## Search over biaxial strain in the (100) plane for a target density in Zn2Be (Amm2)

This search aimed to find the biaxial strain in the (100) plane that brings the density of Zn2Be (Amm2) to 6.332 g/cm³, within 0.008 g/cm³. All runs used MACE-MPA-0 in MACE 0.3.16. Runs were only possible at -1, -0.5, 0, +0.5 and +1 %.

The first run, at 0 %, gave 6.255 g/cm³.

Because stretching a crystal usually lowers its density and the last result was too low, the next setting followed directly: −1 %. Its run gave 6.330 g/cm³. With that, the target was met and the search was closed.